Calculations in VASP with PBE are used here. They should find the strain along [0001] under uniaxial stress at which CuI (wurtzite) reaches a band gap of 1.103 eV, within 0.005 eV. Only a limited set of settings is available. It consists of 0, +1, +2 and +3 %.

The search begins at +1 %, with a result of 1.130 eV. Above target. To learn which way to move, a second run is made at +3 %. It gives 1.067 eV. By a straight line through the last two points, the target lies at about +1.9 %. The run at +2 %, the nearest setting, gives 1.100 eV. That is close enough to 1.103 eV. The search stops after three runs.